**Fermi velocity of WN (WC type) as a function of strain along [1-100] under uniaxial stress**

We look for the strain along [1-100] under uniaxial stress at which WN (WC type) has a Fermi velocity of 6.85 ×10⁵ m/s, within 0.01 ×10⁵ m/s. The runs use PBE in VASP. The calculations are restricted to the settings 0, +1.2, +2.4 and +3.6 %.

The search begins at 0 %, where the value is 6.91 ×10⁵ m/s. The first run used a setting at one end of the range, and its value was too high. Only settings on one side remain, so the next run uses +2.4 %. It gives 6.78 ×10⁵ m/s. A line through the last two points meets the target at about +1.1 %. The run at +1.2 %, the nearest setting, yields 6.86 ×10⁵ m/s. The result lies within the tolerance, and the search stops here, after three runs.